We search for the biaxial strain in the (0001) plane that gives Ni2Pt (P-3m1) a density of 14.64 g/cm³ within 0.03 g/cm³. The density is calculated with PBEsol in VASP 6.6.1. Only the settings -3, -2, -1 and 0 % are available for calculation.

At 0 %, the first run yields 14.08 g/cm³.
The last result was too low. The relevant physical fact is that stretching a crystal usually lowers its density. Accordingly, -2 % was chosen next. This run gave 14.45 g/cm³.
A linear estimate gives about -3.0 %. The nearest setting that can be used is -3 %. It gives 14.64 g/cm³.
The deviation from 14.64 g/cm³ is within the tolerance. In total, the search took three runs.